Here the task is to tune the pressure until the volume per atom of Ge2Sn3Pb3C4 (P3m1) is 20.814 Å³, within 0.060 Å³. The runs are done with rev-vdW-DF2 in VASP 6.6.1. Keep in mind that runs exist for 0, 1.5, 3 and 4.5 GPa only.

Starting at 0 GPa, we obtain 21.721 Å³.
We move to 1.5 GPa, since the value so far is too high and pressure lowers the volume per atom. This run gives 21.260 Å³.
Drawing a straight line through the last two results, we expect the target at about 3.0 GPa. We run at the closest available setting, 3 GPa, and get 20.851 Å³.
We are within the tolerance now, so the search stops here after three runs.